Our task concerns SrSe (rock salt). We look for the strain along [001] under uniaxial stress at which its density is 4.421 g/cm³, within 0.006 g/cm³. The calculations use SevenNet-0 and run in SevenNet. Keep in mind that only a few settings are available. They are -2.4, -1.2, 0, +1.2 and +2.4 %.

We begin at −2.4 %. The first run gives 4.484 g/cm³. The current value is too high. Here the physics helps, since stretching a crystal usually lowers its density. The next setting is therefore 0 %. It gives 4.420 g/cm³. We have hit the target within the tolerance. The search is over.